## Identifying a crystal with a specified density among crystals of space group R3m that contain phosphorus

Which of 14 crystals of space group R3m that contain phosphorus has a density of 4.070 g/cm³, to within 0.080 g/cm³? To answer this, candidates are calculated one after another with r2SCAN, using the unnamed plane-wave code.

The table below gives the known mean atomic mass for every candidate.

| candidate | mean atomic mass (u) |
|---|---|
| In3BAs2P2 | 70.9 |
| Al2GaInBP5 | 40.4 |
| AlInP2 | 50.9 |
| B7Sb2As2P3 | 40.1 |
| ZnAlPS | 38.8 |
| Al4GaAs4P | 50.8 |
| AlGaIn2P4 | 56.3 |
| Ga3InSbP3 | 67.3 |
| AlB3As2P2 | 33.9 |
| B4P3N | 18.8 |
| In2SbP | 95.6 |
| Al2SbP | 51.7 |
| K4CdAsP | 53.5 |
| Al4SbAs2P | 51.3 |

Among crystals of space group R3m that contain phosphorus, earlier results indicate that a higher mean atomic mass mostly goes with a higher density. The selection of candidates is guided accordingly.

1. The search started from Ga3InSbP3, for which the calculated density is 4.739 g/cm³.
2. Since the value exceeds the target, the next candidate was chosen with a lower mean atomic mass. This is Al2SbP, at 51.7 u, and the result was 3.466 g/cm³.
3. From a linear estimate through the last two points, a mean atomic mass of about 59.1 u is expected to meet the target. AlGaIn2P4, with 56.3 u, lies closest, and it gave 4.062 g/cm³.

The result matches the target of 4.070 g/cm³, so this is the crystal that was looked for.